The task is to find the biaxial strain in the (010) plane at which the band gap of Zr2SiGeO8 (Pmmm) reaches 3.391 eV, within 0.010 eV. HSE06@PBE calculations in GPAW provide the answer. These calculations use structures previously relaxed with PBEsol. The available runs cover -1.5, -1, -0.5 and 0 % and no settings in between.

At 0 %, the first run yields 3.295 eV.

Because the first run sits at an end of the range and falls short, the search continues on the one remaining side. Setting −1 % follows and yields 3.470 eV.

From the last two runs, a linear estimate gives about −0.55 %. The closest setting is −0.5 %, and it gives 3.393 eV.

That meets the target of 3.391 eV within the tolerance, and the search stops.